The task is to find, among 9 crystals that contain palladium, a crystal whose degree of spin polarisation near the Fermi level is 77.8 % to within 1.0 %. Each candidate is calculated separately using the unnamed plane-wave code with r2SCAN. Earlier calculations already provide the volume per atom of each candidate. I list these values here.

<table>
<tr><th>candidate</th><th>volume per atom (Å³)</th></tr>
<tr><td>Ni7Pd (Fm-3m)</td><td>11.2</td></tr>
<tr><td>FeNiPd2 (P4/mmm)</td><td>13.3</td></tr>
<tr><td>MnInPd2 (Heusler)</td><td>16.2</td></tr>
<tr><td>FeNi4Pd2Pt (P4mm)</td><td>12.5</td></tr>
<tr><td>Ni3Pd (Fm-3m)</td><td>11.8</td></tr>
<tr><td>FePd (R-3m)</td><td>13.8</td></tr>
<tr><td>MnPdSb (half-Heusler)</td><td>19.9</td></tr>
<tr><td>CoNi3Pd4 (R3m)</td><td>13.1</td></tr>
<tr><td>Fe5Ni2Pd2Pt (P4mm)</td><td>12.8</td></tr>
</table>

To choose the next candidate, I relied on earlier results for crystals that contain palladium: in these, a larger volume per atom mostly comes with a lower degree of spin polarisation near the Fermi level. I started with Fe5Ni2Pd2Pt. Its degree of spin polarisation near the Fermi level comes out as 59.6 %. Since the result is too low, I moved to Ni7Pd, whose volume per atom is smaller at 11.2 Å³. The result is 78.0 %. This crystal meets the target of 77.8 %, and I stopped the search here.